Calculations with PBEsol in Quantum ESPRESSO 7.5 are used to find the strain along [001] under uniaxial stress at which the mean nearest-neighbour distance of GeO2 (P4_2/mnm) is 1.8823 Å, within 0.0010 Å. Within the present scheme, calculations are possible exclusively at -1, 0, +1 and +2 %.

At +1 %, the first calculation yields 1.8916 Å.

The current value is too high. It is known that stretching a crystal usually moves its atoms apart. The search therefore moves to −1 %, which yields 1.8741 Å.

The straight line through the two most recent results meets the target at roughly −0.1 %. At 0 %, the nearest setting that can be used, the calculation gives 1.8828 Å.

This meets the target: at 0 % the value is 1.8828 Å, after three runs in total.